Which biaxial strain in its plane gives TiSn2S6 (single layer) a band gap of 0.560 eV, within 0.004 eV? Runs with PBEsol in GPAW 26.7.0 are carried out until this is settled. The setup permits calculations at -1.5, -0.75, 0, +0.75 and +1.5 %, and no other values can be chosen.

The first run, at 0 %, gives 0.535 eV.

The result falls short of the target. With only one run, the direction is not yet known, so +1.5 % is tried next, giving 0.580 eV.

The last two runs suggest, by a linear estimate, a setting of about +0.83 %. The closest one available is +0.75 %, and it yields 0.557 eV.

This meets the target: at +0.75 %, the value is 0.557 eV.